Finding the biaxial strain in the (0001) plane that sets the volume per atom of Pt3Se5S (P3m1)

The target is a volume per atom of 19.50 Å³ for Pt3Se5S (P3m1), with a tolerance of 0.02 Å³. The biaxial strain in the (0001) plane is varied, and each setting is calculated with PBE+D3(BJ) in VASP 6.6.1. Only the values -1.5, 0, +1.5 and +3 % can be sampled in the calculations.

We start at 0 %. The result is 19.32 Å³. The last value was too low. It is known that stretching a crystal usually gives it more volume. This points to +3 % as the next setting. The run gave 19.68 Å³.

From a straight line through the last two points, the target lies at about +1.5 %. The run at +1.5 % gives 19.49 Å³. The result is within the tolerance, so the search stops. In total we made three runs.